The aim is to find the pressure at which the volume per atom of CaHfAl2O6 (Imm2) reaches 9.58 Å³, within 0.03 Å³. Calculations with PET-OMat-S in UPET answer this. Runs were possible only at the settings 0, 3, 6, 9 and 12 GPa.

A first calculation at 0 GPa returns 10.19 Å³. The result so far is too high. It is known that pressure lowers the volume per atom. The next run therefore uses 3 GPa. It gives 10.02 Å³. A straight line through the last two runs reaches the target at about 10.8 GPa. The nearest available setting is 12 GPa. It gives 9.58 Å³. The search stops here. The setting 12 GPa yields 9.58 Å³, meeting the target after three runs.

Each run mentioned so far appears in the table below. Rows follow the order in which the runs were made.

```
pressure (GPa),volume per atom (Å³)
0,10.19
3,10.02
12,9.58
```